I searched 11 crystals that contain molybdenum for a density of states near the Fermi level of 0.66 states/eV per atom within 0.02 states/eV per atom. The density of states near the Fermi level of each candidate was computed individually with vdW-DF-cx in SIESTA 5.4.2. Earlier calculations provide the following values of the mean nearest-neighbour distance for the candidates.

```
candidate    structure  mean nearest-neighbour distance (Å)
HfMo3N4           C2/m                                2.177
Ti2NbMoSi4        Pmm2                                2.607
RuMo2           I4/mmm                                2.712
TaMoTe2S2        P-6m2                                2.632
ReMoS4             R3m                                2.409
ReMoS4              Pm                                2.396
HfMoN2            C2/m                                2.186
RuMo              R-3m                                2.738
TaMo2Te4Se2       P3m1                                2.697
ZrMoTe2S2        P-6m2                                2.706
Mo3Ge2Sn2C3       P3m1                                2.240
```

For crystals that contain molybdenum, earlier results indicate that the density of states near the Fermi level is mostly higher where the mean nearest-neighbour distance is larger. I chose the candidates accordingly. A first calculation for HfMo3N4 gave 0.37 states/eV per atom. With the result too low, a larger mean nearest-neighbour distance was called for, and ReMoS4 (R3m) (2.409 Å) came next, giving 0.65 states/eV per atom. The calculation for ReMoS4 (R3m) gave 0.65 states/eV per atom, which meets the target of 0.66 states/eV per atom.